At what biaxial strain in the (001) plane does the strain normal to the plane of Zr2VRu3Si3 (Amm2) come to 2.189 %, within 0.200 %? Calculations with MACE-MPA-0 in MACE answer this. The computed data cover only the settings -2.4, -1.2, +1.2 and +2.4 %.

The first run, at +1.2 %, gives −1.068 %.

It is known that a crystal that is stretched in a plane usually gets thinner across it. As the value obtained so far is too low, −1.2 % is chosen next and yields 1.084 %.

A straight line through the last two runs reaches the target at about −2.4 %, and the nearest available setting, −2.4 %, gives 2.207 %.

The search ends at −2.4 %, where the value of 2.207 % meets the target.